**Selecting a crystal by maximum lasting d-shell moment from among crystals of space group P3m1**

Target: a maximum lasting d-shell moment of 0.06 μB, within 0.01 μB, among 10 crystals of space group P3m1. Candidates are calculated sequentially with PBEsol+DMFT in w2dynamics 1.1.5 on the bands of Quantum ESPRESSO 7.5. The geometries used here were obtained from an earlier relaxation with r2SCAN. DMFT describes the paramagnet at 600 K. Values of maximum instantaneous d-shell moment from earlier calculations are available for all candidates:

| candidate | max. instantaneous moment of a d shell (μB) |
|---|---|
| TiCrSiC3 | 2.22 |
| AgAuPdSn2 | 0.68 |
| TiWSiC3 | 1.47 |
| TiSi2C3 | 1.46 |
| NiTeSe | 1.04 |
| TiMoSiC3 | 1.73 |
| TaNbWC3 | 1.65 |
| In3NiCu | 0.93 |
| ZrMo3CN3 | 1.71 |
| ZrNbWC3 | 1.65 |

The choice of candidate is guided by earlier results for crystals of space group P3m1: in these, the maximum instantaneous d-shell moment and maximum lasting d-shell moment mostly rise together, so a larger maximum instantaneous d-shell moment points to a larger maximum lasting d-shell moment.

First, AgAuPdSn2 is calculated, giving 0.01 μB. Since the value is too low, In3NiCu is tried next because of its larger maximum instantaneous d-shell moment of 0.93 μB. Its result is 0.00 μB. Against the rule of thumb, In3NiCu takes the value further from the target. Clearly the maximum instantaneous d-shell moment is not all that matters, and the search goes on. As the value falls short of the target, a crystal with a larger maximum instantaneous d-shell moment is chosen next. This is NiTeSe, at 1.04 μB, and the result is 0.07 μB. That matches the target within the tolerance, and the search stops.